Here's the question. At what biaxial strain in the (110) plane does the mean nearest-neighbour distance of BaSnO3 (cubic perovskite) reach 2.2120 Å, within 0.0020 Å? We answer it with PBEsol calculations in SIESTA. Runs are possible at -2.4, -1.2, 0, +1.2 and +2.4 %. That's the full list.

Start with −1.2 %. It comes out at 2.2304 Å. The last value was too high. We know stretching a crystal usually moves its atoms apart. That tells us the side to search. −2.4 % is next, and it gives 2.2115 Å. Close enough to 2.2120 Å. We can stop. For exactly 2.2120 Å, interpolation between the runs gives about −2.37 %.